Finding the share of Cl replaced by Br at which CsMgCl3 (R-3m) reaches a target maximum zone-centre vibration frequency

At which share of Cl replaced by Br does the maximum zone-centre vibration frequency of CsMgCl3 (R-3m) reach 290.66 cm⁻¹, within 0.20 cm⁻¹? We answer this with SevenNet-0 calculations in SevenNet. We can only run the calculation at 11.1, 55.6, 77.8 and 100 %. No other settings are available.

We begin with 100 % and obtain 253.73 cm⁻¹.

The first run used the setting at one end of the range, and its result was too low. Only settings on one side remain. The next run uses 77.8 % and gives 290.67 cm⁻¹.

The result lies within the tolerance of the target value. We stop.